Goal: a density of 7.4 g/cm³, within 0.3 g/cm³, among 15 crystals of space group P4/mmm. Candidates are calculated singly with LDA in GPAW. Known values of the mean atomic mass for the candidates are listed here.

```
candidate  mean atomic mass (u)
Al2CuIr                   77.43
AlCuRh2                   74.09
CsPbHBr2                 100.19
LuBi2BrO4                 92.10
Ta2PC                    101.22
HfMoN2                    75.61
Cd2SeS                    83.96
HfIr                     185.36
TiMoCN                    42.46
LaPbB12                   33.99
GaCuS2                    49.35
TiZn6W                    78.00
Ta2VMoSi8                 61.12
HfTiC2                    62.59
Au2BiSb                  181.17
```

The choice of candidate rests on a trend from earlier results for crystals of space group P4/mmm. Those with a higher mean atomic mass mostly show a higher density. First comes Al2CuIr, whose density is 10.0 g/cm³. The result is too high. With a lower mean atomic mass of 42.46 u, TiMoCN is next and gives 7.4 g/cm³. That meets the tolerance. The search ends here after two runs.